The target is a band gap of 1.486 eV, within 0.100 eV, among 15 crystals that contain gallium. Each candidate is calculated in turn with r2SCAN+rVV10, using VASP. The crystal structures had been relaxed with PBE before these calculations. The mean atomic mass of each candidate is already known:

| candidate | structure | mean atomic mass (u) |
|---|---|---|
| Sc2AlGaN4 | P-1 | 30 |
| Mn3Ga | Pm-3n | 59 |
| AlGaIn2As2N2 | P2 | 63 |
| Al2GaInN4 | P1 | 37 |
| ScGa6InN8 | R-3m | 43 |
| GaCuSeS | Cc | 61 |
| GaNiCuPd | F-43m | 75 |
| Ga6AgAu | R-3m | 90 |
| Ga2FeTe4 | P-42m | 101 |
| GaIn3Sb4 | P-43m | 113 |
| AlGaO3 | Cm | 29 |
| GaInBi2 | P3m1 | 151 |
| Sc2AlGaN4 | Cm | 30 |
| Ga2O3 | C2/m | 37 |
| MgScGaO4 | R3m | 29 |

Among crystals that contain gallium, a higher mean atomic mass has mostly gone with a smaller band gap in earlier results, and the search uses this to choose.

Starting with ScGa6InN8 gives 1.128 eV.

With the result too low, Sc2AlGaN4 (P-1) is chosen for its lower mean atomic mass of 30 u. It returns 1.449 eV.

With this result, the crystal sought has been found, and the search stops after two runs.